The target was a band gap of 1.281 eV for HfSiC2 (R3m), within 0.007 eV, reached by varying the biaxial strain in the (0001) plane. The calculations used PBE in GPAW. Structure relaxation had been done earlier with PBEsol. Runs were possible only at -2, -1, 0, +1 and +2 %.

Run 1 was made at 0 % and gave 1.249 eV.

Since the result was too low and the direction was not yet known, a run at -2 % was added. It returned 1.162 eV.

From a straight line through the last two points, the target lay at about +0.7 %. A run at the nearest available setting, +1 %, returned 1.278 eV.

This was within the tolerance, and the search for 1.281 eV ended after three runs.